The Fermi velocity of LiNbSO (Pmm2) as a function of strain along [100] under uniaxial stress

We look for the strain along [100] under uniaxial stress at which the Fermi velocity of LiNbSO (Pmm2) reaches 2.90 ×10⁵ m/s, within 0.01 ×10⁵ m/s, using PBEsol in GPAW. Before these calculations, the crystal structures were relaxed with PBE. Any run has to use one of -2.4, -1.6, -0.8 and 0 %.

At 0 %, the first result is 2.95 ×10⁵ m/s. Starting from an extreme setting left just one direction open once the first value proved too high. Next in line is -1.6 %, which yields 2.83 ×10⁵ m/s. The linear estimate from the last two runs is about -0.67 %. At -0.8 %, the nearest setting available, the result is 2.90 ×10⁵ m/s. The target of 2.90 ×10⁵ m/s is thus met within the tolerance after three runs.

Below is every run from this study, in chronological order.

| strain (%) | mean Fermi velocity (×10⁵ m/s) |
|---|---|
| 0 | 2.95 |
| -1.6 | 2.83 |
| -0.8 | 2.90 |